**Dependence of the formation energy of MgZn2O3 (Cm) on share of Zn replaced by Cd**

The share of Zn replaced by Cd at which the formation energy of MgZn2O3 (Cm) reaches -1.7373 eV/atom, within 0.0200 eV/atom, is sought by calculations with LDA in GPAW 26.7.0. Calculations can be carried out at 0, 25, 50, 75 and 100 % and at no other settings.

The initial calculation is performed at 50 % and yields -1.9285 eV/atom. This is too low, and one run does not show which way to go, so a second run is made at 100 %. It gives -1.7390 eV/atom. This is within the tolerance, and the search ends after two runs.